## Screening of crystals of four elements for a given band gap

We screen 11 crystals of four elements for a band gap of 2.51 eV, with a tolerance of 0.10 eV. Each calculation uses LDA in GPAW and treats a single candidate. Before computing these properties, we relaxed each structure with PBEsol. The mean atomic mass is already known for every candidate, as listed below.

| candidate | mean atomic mass (u) |
|---|---|
| B4Sb2AsP (I-42m) | 49 |
| ZrTi2Ni2Si3 (Pm) | 49 |
| InGaZnO4 (Imma) | 45 |
| Mg2SiSnN4 (Pc) | 31 |
| AuBiTe2O8 (P2) | 66 |
| Ta4NbVN6 (P-6) | 79 |
| GaIn3As3P (Pmm2) | 84 |
| ZrNbPb2O6 (P4mm) | 69 |
| ScTaSi2O8 (I-4m2) | 34 |
| TiNiCuW (P4mm) | 88 |
| CsKPb2I6 (P4/mmm) | 135 |

The choice of candidates follows a trend in earlier results for crystals of four elements. There, a higher mean atomic mass mostly comes with a smaller band gap.

Our first candidate, ScTaSi2O8, yields 3.60 eV. Since the value is above the target, we try ZrNbPb2O6, with a higher mean atomic mass of 69 u. This gives 0.00 eV. The last two results define a straight line. It meets the target at a mean atomic mass of roughly 45 u. We take InGaZnO4 (45 u), the nearest candidate left, and obtain 1.58 eV. A total of three runs did not yield the wanted crystal. The search rule, together with these results, points to a mean atomic mass between 34 u and 45 u. None of the untried candidates has a mean atomic mass within these bounds. The result closest to the target was that of InGaZnO4, at 1.58 eV.